# Screening crystals that contain selenium by volume per atom

Which of these 12 crystals that contain selenium reaches a volume per atom of 29.16 Å³? A miss of up to 0.40 Å³ is allowed. We compute the volume per atom of one candidate after another, using OFR2 in VASP 6.6.1. The table below gives the known mean atomic mass of each candidate.

```json
[
  {"candidate": "CdSe", "structure": "wurtzite", "mean atomic mass (u)": 95.7},
  {"candidate": "Ba5Se4S", "structure": "Immm", "mean atomic mass (u)": 103.5},
  {"candidate": "AlCdAsSe", "structure": "R3m", "mean atomic mass (u)": 73.3},
  {"candidate": "CdSe", "structure": "rock salt", "mean atomic mass (u)": 95.7},
  {"candidate": "MgPb2SeS2", "structure": "P-3m1", "mean atomic mass (u)": 97.0},
  {"candidate": "ZnCu2GeSe4", "structure": "I-42m", "mean atomic mass (u)": 72.6},
  {"candidate": "InAgSe2", "structure": "I-42d", "mean atomic mass (u)": 95.2},
  {"candidate": "MgSe", "structure": "rock salt", "mean atomic mass (u)": 51.6},
  {"candidate": "MgCd2HgSe4", "structure": "I-42m", "mean atomic mass (u)": 95.7},
  {"candidate": "Cd2TeSe", "structure": "P-4m2", "mean atomic mass (u)": 107.8},
  {"candidate": "GaCdAsSe", "structure": "R3m", "mean atomic mass (u)": 84.0},
  {"candidate": "La2Se3", "structure": "P-3m1", "mean atomic mass (u)": 102.9}
]
```

In crystals that contain selenium, mean atomic mass and volume per atom mostly move together. Those with a higher mean atomic mass tend to have a larger volume per atom. We choose with this in mind. First up is Ba5Se4S, with a result of 34.46 Å³. That is too high. So we pick a crystal with a lower mean atomic mass: GaCdAsSe, whose mean atomic mass is 84.0 u. It gives 25.01 Å³. A straight line through the last two results puts the target at a mean atomic mass of about 92.6 u. Of the candidates left, InAgSe2 comes nearest, at 95.2 u, and it gave 27.42 Å³. The last two results, joined by a straight line, point to a mean atomic mass of roughly 103.3 u. Next: La2Se3 (102.9 u), result 29.09 Å³. La2Se3 meets the target with 29.09 Å³. The search took four runs.